We look for the share of Zr replaced by Hf that brings the lattice parameter c of Zr2Cu (C2/m) to 8.0156 Å, to within 0.0070 Å, with PBEsol calculations run in the unnamed code. Runs can be done only at 0, 25, 50, 75 and 100 %.

At 100 %, the first result is 7.9580 Å. An extreme setting was tried first. Its result falls short of the target, which leaves settings on one side only. Next: 75 %, with 7.9868 Å. A straight line through the last two results points to roughly 50 %. We take 50 %, the nearest setting available, and get 8.0146 Å. That meets the target 8.0156 Å within the tolerance. Search complete after three runs.